Matching a target mean nearest-neighbour distance across crystals of space group Pmm2 that contain silver

We search 16 crystals of space group Pmm2 that contain silver for one with a mean nearest-neighbour distance of 2.532 Å, within 0.020 Å, and calculate each candidate in turn with PBEsol in Quantum ESPRESSO 7.5.

The known mean atomic mass of every candidate appears in the following table.

| candidate | mean atomic mass (u) |
|---|---|
| Cu3Ag3Sn2 | 93.96 |
| InAg5SnSb | 111.83 |
| Ni3Ag3Sn2 | 92.14 |
| AgAu2Sn | 155.13 |
| Ag2AuPd | 129.78 |
| Ag12Sn3Sb | 110.77 |
| CuAg5Sn2 | 105.04 |
| AgAu3 | 174.69 |
| CoCu2Ag | 73.47 |
| KNaAgI3 | 91.78 |
| Ag6SiSb | 99.63 |
| Ag2AuSn | 132.85 |
| KCuAgI3 | 98.54 |
| AgAsPI | 85.17 |
| CuAg2SbSe4 | 89.62 |
| CuAg2Sn | 99.50 |

Earlier results for crystals of space group Pmm2 that contain silver suggest a rule of thumb. If the mean atomic mass is higher, the mean nearest-neighbour distance is mostly larger as well, and this steers the search. First comes Cu3Ag3Sn2, with a result of 2.746 Å. Too high, so we pick CoCu2Ag, with a lower mean atomic mass of 73.47 u, and get 2.527 Å. So this crystal is the one we look for, found after two runs.